A hunt through crystals that contain indium for a given shear modulus

The task: find, among 14 crystals that contain indium, a crystal whose shear modulus comes within 3 GPa of 90 GPa. UPET computes one candidate after the other with PET-OMat-S+D3(BJ).

The following table collects the volume per atom of each candidate, as known from earlier calculations.

```
candidate	structure	volume per atom (Å³)
ZnInCuSe3	Cm	23.769
Al2InSbP2	Imm2	24.329
Al2InAsP2	I-4m2	22.710
Ga4InAsP4	I-4	21.686
AlGaInP3	Cm	21.868
Cs2NaInCl6	Fm-3m	29.592
YIn5N6	P-3m1	13.024
Al2In4As3P3	Cm	25.009
In6TeSe3S2	Cm	29.387
AlInTeSe	Pm	29.549
ScInN2	C2/m	11.975
YAlIn2N4	Ama2	14.765
GaIn3Se4	P2_1/m	28.208
GaIn2B3P3N3	P31m	13.049
```

Earlier results for crystals that contain indium show that those with a larger volume per atom mostly have a lower shear modulus. This trend guides the choice of candidates.

For Al2InAsP2, the first candidate, the calculation returns 37 GPa. Since the value lies below the target, we choose YIn5N6 for its smaller volume per atom, 13.024 Å³. Its result is 92 GPa. The result meets the target of 90 GPa, so this crystal is the answer.